The aim was to find which of 10 crystals that contain tellurium had a maximum zone-centre phonon frequency without LO shift of 147.2 cm⁻¹, within 7.0 cm⁻¹. The maximum zone-centre phonon frequency without LO shift was calculated for one candidate at a time with PET-OMat-S in UPET 0.3.1.

For reference, the candidates' mean nearest-neighbour distances from earlier calculations were as follows.

| candidate | mean nearest-neighbour distance (Å) |
|---|---|
| Sn6TeSe2S3 (P2/m) | 2.968 |
| Ba3Te2Se (P-6m2) | 3.467 |
| ZnCd2TeSe2 (P-3m1) | 2.838 |
| AuSnTeSe (R3m) | 2.888 |
| ZnGeTe2 (P4/mmm) | 2.942 |
| InBiTeS2 (Imm2) | 2.643 |
| Zn5FeTe6 (P3m1) | 2.673 |
| NbTeO (Cmmm) | 2.338 |
| Ga2PbTe4 (Cccm) | 2.777 |
| ZnSnTe2 (R-3m) | 2.987 |

For crystals that contain tellurium, earlier results indicated that the maximum zone-centre phonon frequency without LO shift was mostly lower when the mean nearest-neighbour distance was larger. Candidates were picked on that basis.

The first candidate was Ga2PbTe4, with a calculated maximum zone-centre phonon frequency without LO shift of 221.1 cm⁻¹. Too high. A larger mean nearest-neighbour distance was sought, and ZnSnTe2, at 2.987 Å, gave 133.5 cm⁻¹. A straight line through the two latest results set the target near a mean nearest-neighbour distance of 2.954 Å, so ZnGeTe2, at 2.942 Å, was calculated next. It gave 90.3 cm⁻¹. With ZnGeTe2 the result moved away from the target, contrary to the rule of thumb. More than the mean nearest-neighbour distance was involved, so the search went on. Since the value fell short of the target, ZnCd2TeSe2 was chosen for its smaller mean nearest-neighbour distance of 2.838 Å. Its result was 150.5 cm⁻¹. This was the crystal sought, and the search for 147.2 cm⁻¹ ended after four runs.